### The share of B replaced by Al at which BP (zinc blende) reaches a target heat capacity at 300 K

We want to find the share of B replaced by Al at which the heat capacity at 300 K of BP (zinc blende) reaches 18.43 J/(K·mol of atoms), within 0.30 J/(K·mol of atoms). To answer this, we run calculations with PBEsol in VASP. We can only run the calculations at 0, 25, 50, 75 and 100 %.

We begin with a run at 25 %, which gives 17.09 J/(K·mol of atoms). This is too low, and one run does not show which way to move, so we make a second run at 50 %. It gives 18.60 J/(K·mol of atoms). This meets the target of 18.43 J/(K·mol of atoms) within the tolerance, and the search finishes after two runs. By interpolation between the runs, the value of exactly 18.43 J/(K·mol of atoms) corresponds to about 47.2 %.